r2SCAN calculations in the unnamed code locate the biaxial strain in the plane normal to [001] that gives BN (zinc blende) a minimum direct gap of 9.61 eV, within 0.03 eV. The setup permits calculations at 0, +0.5, +1, +1.5, +2, +2.5 and +3 % and at no other settings.

A first calculation at +2 % returns 9.13 eV.

That is too low, and one run does not show which way to go, so the second run uses +1 %. It gives 9.35 eV.

The linear estimate from the last two runs puts the target near -0.18 %. We run the closest setting, 0 %, and get 9.59 eV.

The result lies within the tolerance, which ends the search after three runs.